For Cd2SeS (P3m1), I searched for the share of Se replaced by Te that brings the band gap to 0.162 eV ± 0.030 eV. All runs used PBE in VASP. The available settings are limited to 0, 25, 50 and 75 %, and I have no runs at any other value.

Starting point: 0 %, result 0.673 eV.

I started at the end of the available range and got a value that was too high. That leaves only the settings on one side, and I continued with 50 %, which gave 0.240 eV.

I continued in the same direction to 75 %, since the previous step had not gone far enough. It gave 0.170 eV.

The result lies within the tolerance of the target, so no further runs are needed.